Matching a wanted effective hole mass within crystals that contain selenium

This search looks among 12 crystals that contain selenium for one whose effective hole mass equals 0.39 mₑ, within 0.03 mₑ. Candidates are calculated one after the other with PW91 in SIESTA 5.4.2. The table below lists the band gap of each candidate, taken from earlier calculations.

```
candidate             band gap (eV)
ZnIn4CdSe8 (C2)               0.800
Mg3Hg2SeS4 (R3m)              0.515
Mg6ZnSe7 (R-3m)               1.187
Cd6SeS5 (P3m1)                0.860
Be2HgSeS2 (Imm2)              1.238
Na2Se (antifluorite)          2.100
Mg2HgSeS2 (Imm2)              1.324
ZnBe2Cd4HgSe8 (Cm)            0.775
MgCd4Te2Se3 (R3m)             0.358
CaGa2Se4 (I-4)                2.264
Zn6SeS5 (P3m1)                1.742
Pb6SeS5 (P-6m2)               1.364
```

The choice of candidates is guided by earlier results for crystals that contain selenium: there, a larger band gap mostly comes with a larger effective hole mass.

The first candidate is Mg6ZnSe7, with a calculated effective hole mass of 0.68 mₑ. To bring the value down, the next candidate should have a smaller band gap. The choice is Cd6SeS5, at 0.860 eV, which gives 0.40 mₑ. The search is complete after two runs, because this crystal matches the target within the tolerance.